The aim of this search is a band gap of 2.167 eV within 0.090 eV among 8 crystals that contain silicon. The band gap of each candidate was calculated individually with mBJ in VASP. The crystal structures had been relaxed with PBE before these calculations.

Each candidate's mean atomic mass is known in advance, as shown in the table below.

```
candidate     structure  mean atomic mass (u)
ZrSi2N4           I-42d                    29
ZrSi2GeSn2N8         Pm                    41
ZnSiO3             Imm2                    28
Hf3Si3N8            P-6                    52
Al2SiGeO7            Cm                    24
SiGeO4          P-42_1m                    27
Si7Ge             I-42m                    34
Mg2SiSnO6            Cm                    29
```

In earlier results for crystals that contain silicon, the ones whose mean atomic mass is higher mostly have a band gap that is smaller. This trend, which I apply only within crystals that contain silicon, guided the choice. For the first candidate, Mg2SiSnO6, the calculation gives 4.085 eV. Because this is too high, I picked ZrSi2GeSn2N8 next, with a higher mean atomic mass (41 u). The calculation yields 2.215 eV. With this result, the crystal meets the target value 2.167 eV, and no further candidates were needed.